Searching crystals that contain aluminium for a target minimum optical phonon frequency

This part of the data set looks for a crystal among 8 crystals that contain aluminium whose minimum optical phonon frequency is 54.6 cm⁻¹, to within 2.0 cm⁻¹. Candidates are calculated one after the other with PBEsol in VASP.

For each candidate, the bulk modulus is already available from earlier calculations and is collected in the table that follows.

```
candidate            bulk modulus (GPa)
Al2Ga2InAs5 (I-4m2)                  67
VAlFe2 (Heusler)                    240
Al4GaSb5 (I-4)                       54
Al3InSb2As2 (Amm2)                   58
AlGa3Sb4 (R3m)                       52
CaAlBiO (P6_3mc)                     51
Al5Cu (Pmmm)                         94
AlTlAsP (Pmn2_1)                     63
```

Since earlier results for crystals that contain aluminium show that those with a higher bulk modulus mostly also have a higher minimum optical phonon frequency, the bulk modulus served as a guide in choosing the next candidate. For AlGa3Sb4, the first crystal tried, the result is 38.2 cm⁻¹. The result is too low. A crystal with a higher bulk modulus is chosen next, namely Al2Ga2InAs5, with 67 GPa, and the calculation gives 49.1 cm⁻¹. The value falls short, so Al5Cu is calculated next, as its bulk modulus of 94 GPa is higher. This gives 95.6 cm⁻¹. For this search, the expected bulk modulus lay between 67 GPa and 94 GPa, as indicated by the results so far and by the rule used to choose candidates. Since no untried candidate has a bulk modulus in that window, the search was ended there. The closest value came from Al2Ga2InAs5, at 49.1 cm⁻¹.